The question here is at which biaxial strain in the (111) plane the mean nearest-neighbour distance of Mg4TeSe3 (Pm-3m) reaches 2.802 Å, within 0.003 Å. We'll answer it with PBEsol calculations in VASP 6.6.1. We can only run it at -2, -1, 0, +1 and +2 %, so those are the settings to pick from.

Our first run is at -2 %, and it comes out at 2.764 Å. We know that stretching a crystal usually moves its atoms apart. With the current value too low, the sensible next step is 0 %, and that gives 2.789 Å.

If you draw a straight line through the last two points, it reaches the target near +1.0 %. So we go to +1 %, the closest available, and get 2.802 Å. +1 % works, giving 2.802 Å. We needed three runs to get there.